# Which of the crystals of space group P-43m has the wanted mean nearest-neighbour distance?

We search 12 crystals of space group P-43m for a mean nearest-neighbour distance of 2.5415 Å, within 0.0300 Å, calculating one candidate at a time with SCAN in VASP 6.6.1.

Below we list the mean atomic mass of the candidates, known beforehand.

```
candidate    mean atomic mass (u)
NbAg3Se4                     91.6
Sc4Au4Ge3Sn                 108.7
Ga4SbN3                      55.3
Ga4SbAs3                     78.2
Si5C3                        22.1
Ga3AlAs4                     67.0
B4PN3                        14.5
In4Sb3P                     106.9
Ga4PN3                       44.0
Ga4AsN3                      49.5
Cd4Te3S                     108.1
GaB3P4                       28.3
```

Earlier results on crystals of space group P-43m point to a trend: where the mean atomic mass is higher, the mean nearest-neighbour distance is mostly larger. This trend guides the choice.

We begin the search with Sc4Au4Ge3Sn and obtain 2.6922 Å. The value is too high. Next comes NbAg3Se4, whose mean atomic mass of 91.6 u is lower, and it gives 2.5316 Å. With this crystal the search is complete after two runs, since it is the one we are looking for.